This search goes through 8 films that contain indium, one at a time, until one shows an electron affinity of 4.525 eV within 0.040 eV. Method: r2SCAN in the unnamed code. These calculations use structures previously relaxed with PBE.

Known band gap of the candidates, taken from earlier calculations:

| candidate | crystal structure | film | band gap (eV) |
|---|---|---|---|
| InAs(110) | zinc blende | 6.5 Å | 0.78 |
| In2CO(11-20) | R3m | 7.4 Å | 0.17 |
| GaIn3N4(010) | Cm | 7.0 Å | 0.87 |
| GaInO3(001) | C2/m | 17.9 Å | 0.91 |
| Ga5InAs3P3(10-10) | P31m | 6.0 Å | 1.23 |
| ScAlIn2N4(010) | Cm | 5.2 Å | 1.02 |
| GaIn4P5(11-20) | R3m | 4.2 Å | 2.13 |
| GaInAsN(11-20) | R3m | 7.4 Å | 0.26 |

In films that contain indium, band gap is a useful guide, since earlier results mostly pair a larger band gap with a smaller electron affinity.

Starting with GaIn4P5(11-20): 3.556 eV.

That is below the target, so the next candidate should have a smaller band gap: Ga5InAs3P3(10-10), whose band gap is 1.23 eV. It gives 4.499 eV.

This is the crystal sought, and the search ends.